We want to find the thickness of a hydrogen-capped film with (110) faces at which the minimum direct gap of SiC (zinc blende) comes to 2.4 eV, to within 0.1 eV, using rSCAN calculations in GPAW 26.7.0. We did not relax the structures with the same method. They had been relaxed with PBE before these calculations. The calculations can be done at 4.6, 9.3, 13.9 and 18.6 Å and at no other settings.

At 13.9 Å, the starting point, the result is 2.1 eV. That is too low, and one run does not tell us which way to go, so we made a second run at 18.6 Å. It gives 2.0 eV. The last step went the wrong way, so the next run is at 9.3 Å, on the other side. It gives 2.4 eV. The value is within the tolerance, and we stopped the search at this point, after three runs in total.